# B3PN2 (I-4m2): finding the strain along [100] under uniaxial stress that gives the wanted volume per atom

Aim: find the strain along [100] under uniaxial stress at which B3PN2 (I-4m2) has a volume per atom of 7.952 Å³, within 0.010 Å³. The runs use GFN1-xTB in tblite 0.8.0. For reference, the available settings are 0, +1.5, +3 and +4.5 %, and no others.

A first calculation at +1.5 % comes out at 7.879 Å³. Current result too low. Physically, stretching a crystal usually gives it more volume. That points towards +4.5 %, which returns 8.038 Å³. On a straight line through the last two results, the target would lie at about +2.9 %. The nearest setting to hand is +3 %. It gives 7.959 Å³. That is within the tolerance of the target, so the search stops here after three runs.